At which biaxial strain in the (0001) plane does the band gap of SiC (P6_3mc) reach 2.145 eV, within 0.020 eV? Calculations with PBE in FLEUR answer this. All structures come from an earlier relaxation with PBEsol. Only the values -3.6, -2.4, -1.2 and 0 % can be sampled in the calculations.

The search begins at 0 %, which gives 2.226 eV. Run one used the outermost setting, and the value came out too high. The remaining settings are all on one side. The search moved to −1.2 %. This run gave 2.134 eV. This result lies close enough to the target of 2.145 eV. The search stops after two runs. Interpolation between the runs gives about −1.06 % for a value of exactly 2.145 eV.